Which of 12 crystals that contain tin has a band gap of 5.7 eV, within 0.2 eV? Candidates were calculated one at a time using GLLB-SC in GPAW 26.7.0. Structural relaxation had been done separately, with PBE.

For all candidates, the mean atomic mass was available beforehand, as listed below.

| candidate | mean atomic mass (u) |
|---|---|
| SnF2 (rutile) | 52.2 |
| SrSnSe2 (P4/mmm) | 91.1 |
| Cu2ZnSnS4 (I-4) | 54.9 |
| Zn2SiSnN4 (I-4) | 41.7 |
| GeSnSb4Se8 (P1) | 93.6 |
| Mg3Sn2PbSe6 (C2/m) | 82.6 |
| Si9Sn (I-4) | 37.1 |
| Si3SnO8 (C2/m) | 27.6 |
| SnPb2S4 (Ama2) | 94.5 |
| Si2SnO6 (C2) | 30.1 |
| Zr2SnN4 (Imma) | 51.0 |
| SiGeSn2C4 (P3m1) | 48.3 |

For crystals that contain tin, earlier results indicated that the band gap was mostly smaller where the mean atomic mass was higher. The search made use of this.

The first candidate was SrSnSe2, with a band gap of 0.4 eV. Since the value fell short of the target, Si3SnO8 was chosen for its lower mean atomic mass of 27.6 u. The result was 5.6 eV. This crystal matched the requirement, and the search ended after two runs.